This entry records a search among 13 films with (110) faces that contain antimony for a surface energy of 1.20 J/m², within 0.03 J/m². I run PET-MAD-S 1.6 in UPET for one candidate at a time.

I list the mean nearest-neighbour distance of each candidate here, as known from earlier calculations.

| candidate | crystal structure | film | mean nearest-neighbour distance (Å) |
|---|---|---|---|
| AlSb(110) | zinc blende | 13.1 Å | 2.661 |
| GaSb(110) | P4/mmm | 8.7 Å | 2.778 |
| K3Sb(110) | Fm-3m | 11.9 Å | 3.534 |
| Sr2MgSb2(110) | Cmc2_1 | 9.2 Å | 2.955 |
| InSb(110) | zinc blende | 9.3 Å | 2.816 |
| InAu3Sb2(110) | I4/mmm | 8.4 Å | 2.769 |
| ZnSnSb2(110) | I-42d | 6.7 Å | 2.672 |
| CoSbO4(110) | Imma | 6.3 Å | 1.897 |
| Na2Mg2SbAs(110) | Pmma | 4.5 Å | 2.692 |
| BaZnPdSb2(110) | P4/nmm | 4.8 Å | 2.824 |
| BSb(110) | zinc blende | 3.7 Å | 2.175 |
| Ba2AgSb(110) | Heusler | 14.8 Å | 3.552 |
| YPtSb(110) | half-Heusler | 11.5 Å | 2.773 |

For films with (110) faces that contain antimony, earlier results suggest that the surface energy is mostly lower when the mean nearest-neighbour distance is larger. I pick the next candidate with this in mind. The first candidate is AlSb(110), and its surface energy comes out as 0.66 J/m². To bring the value up I go to a smaller mean nearest-neighbour distance: CoSbO4(110) at 1.897 Å gives 1.22 J/m². That matches the target of 1.20 J/m², so the search ends here after two runs.